# Selection of crystals that contain indium by formation energy

The question was which of 16 crystals that contain indium had a formation energy of −2.34 eV/atom, within 0.09 eV/atom. It was answered by r2SCAN calculations in the unnamed code, one candidate after another. The mean nearest-neighbour distance of each candidate was known from earlier calculations and is listed below.

```
candidate    structure  mean nearest-neighbour distance (Å)
In2Si2O7         Fd-3m                                1.864
InCuO2            P3m1                                2.062
In2CdF4         I4/mmm                                2.273
Ga3InSb3As        Amm2                                2.620
GaIn4Bi3As2      I-4m2                                2.750
InAuSb2          P-4m2                                2.713
Al2GaInN4         Aem2                                1.926
ScGaIn2O6        P-6m2                                2.032
Al2In4Sb5P        P3m1                                2.680
ScIn2BN4          P3m1                                1.919
Al7In             R-3m                                2.821
In6SbAs4P         P3m1                                2.644
AlInCu2O4         C2/m                                1.888
InAu6Sn          P-6m2                                2.883
InAgAu2           P3m1                                2.871
AlGa2In3Sb6         Cm                                2.706
```

In earlier results for crystals that contain indium, those with a larger mean nearest-neighbour distance mostly also had a higher formation energy, and this trend guided the search.

The search started from Al7In, which gave 0.08 eV/atom. This was too high, so a crystal with a smaller mean nearest-neighbour distance came next: In2Si2O7, with a mean nearest-neighbour distance of 1.864 Å. It gave −2.40 eV/atom. This crystal met the target of −2.34 eV/atom and was therefore the one sought.